**A prescribed volume per atom for Sc2GaInO6 (Cm) and the strain along [010] under uniaxial stress required to reach it**

It is asked at which strain along [010] under uniaxial stress the volume per atom of Sc2GaInO6 (Cm) reaches 12.67 Å³, within 0.02 Å³. The question is answered by calculations with MACE-MPA-0 in MACE 0.3.16. The settings open to calculation are restricted to -1.5, -0.75, 0, +0.75 and +1.5 %.

The search is begun at 0 %, where 12.47 Å³ is obtained. Because the current result is too low and stretching a crystal usually gives it more volume, the search proceeds to +0.75 %. The value found there is 12.58 Å³. If the last two runs are joined by a straight line, the target is reached at about +1.36 %. The nearest setting that can be used is +1.5 %, where the value is 12.67 Å³. The deviation from the target of 12.67 Å³ is within the tolerance, so the search stops here, after three runs in all.